The task is to find which of 13 crystals of space group C2 that contain oxygen has a band gap of 1.1 eV, within 0.2 eV. Single-candidate runs with r2SCAN in GPAW 26.7.0 are used. The mean atomic mass of each candidate is already known:

```
candidate	mean atomic mass (u)
Lu2Y2S3O3	67.2
YScSi2O7	27.5
Ti2SnO6	34.5
LaLuSi2O7	43.8
TiSi2O6	22.2
TaNbAg2O6	58.6
Rb2NaTi2AgO6	41.1
BaSr2Sn3O6	63.7
HfSi2O6	36.7
LuScSi2O7	35.3
TiC3O8	17.7
ZrSi2O6	27.0
Tl3Cu5O4	82.9
```

Earlier results for crystals of space group C2 that contain oxygen show that those with a higher mean atomic mass mostly have a smaller band gap. This guides the choice of candidates.

Starting with HfSi2O6 gives 5.8 eV.

The result is too high. Tl3Cu5O4, with a higher mean atomic mass of 82.9 u, follows and gives 1.0 eV.

This meets the target within the tolerance, and the search among the crystals ends here.